## Which pressure gives Au (fcc) the wanted lattice parameter a

Using Quantum ESPRESSO with PBE, we vary the pressure for Au (fcc) until its lattice parameter a comes to 4.151 Å, within 0.006 Å. We can run the calculation at 0, 4, 8 and 16 GPa, but not at any other setting.

At 4 GPa, the first result is 4.117 Å.

So far the result is too low. It is known that pressure usually shortens the lattice parameters. This points to 0 GPa as the next setting, which yields 4.153 Å.

The result is close enough to 4.151 Å, and no further runs are needed.

The runs suggest that exactly 4.151 Å corresponds to about 0.22 GPa.